Using tblite 0.8.0 with GFN1-xTB, we searched for the biaxial strain in the (100) plane that brought the volume per atom of AlGaIn2P4 (I-4) to 23.508 Å³, within a tolerance of 0.040 Å³. Only the settings -2, -1, 0 and +1 % were available for the calculations.

We started at 0 % and obtained 23.823 Å³. The next step followed from the fact that stretching a crystal usually gives it more volume. Given that the value so far was too high, -2 % was evaluated and produced 23.390 Å³. Drawing a straight line through the last two points gave an estimate of about -1.5 %. The nearest available setting was -1 %, which gave 23.611 Å³. Although the target of 23.508 Å³ lay between the results for the neighbouring settings -2 % and -1 %, neither was within the tolerance, and the search therefore found no suitable setting. The best result was 23.611 Å³, for -1 %. Interpolating linearly between the two gave an estimate of about -1.5 %.